# Adjusting biaxial strain in the (10-10) plane to reach a set band gap in ScGaIn2O6 (R3)

This search looked for the biaxial strain in the (10-10) plane that brought the band gap of ScGaIn2O6 (R3) to 2.052 eV, with a tolerance of 0.020 eV, using PBEsol in Quantum ESPRESSO 7.5. Runs were possible only at the following settings: -3, -1.5, 0, +1.5 and +3 %.

The first run, at 0 %, gave 2.336 eV. Being too high, the first result alone did not indicate which way to move. A second run at +3 % gave 2.041 eV. The tolerance was met at this point, and the search ended. Between the runs made, the value of exactly 2.052 eV corresponded to about +2.89 %.